**Tuning the net spin moment per atom of CrTe (NiAs type) by changing the thickness of a film with (10-10) faces**

Here we want to know what thickness of a film with (10-10) faces brings the net spin moment per atom of CrTe (NiAs type) to 1.970 μB, within a tolerance of 0.009 μB. Each step is a calculation with PBEsol using GPAW 26.7.0. In this tutorial, the only settings we can run are 3.5, 7, 10.5 and 14 Å.

Starting at 14 Å, the result is 1.782 μB.

With the first run at the end of the range and its value too low, the settings on one side are all that is left. The run with 7 Å gives 1.832 μB.

Since the last step helped but did not go far enough, we continue to 3.5 Å, which yields 1.972 μB.

We are now within the tolerance, which ends the search after three runs.